Calculations with LDA in VASP are used to find at which pressure the lattice parameter c of Ni (I4/mmm) comes to 2.473 Å, within 0.001 Å. Runs are possible only at 0, 2, 4 and 8 GPa.

A first calculation at 0 GPa yields 2.478 Å. So far the value is too high. We know that pressure usually shortens the lattice parameters. The search therefore moves to 4 GPa and obtains 2.469 Å. From a straight line through the last two points, the target lies at about 2.2 GPa. The run at 2 GPa gives 2.473 Å. This is within the tolerance, so the search ends.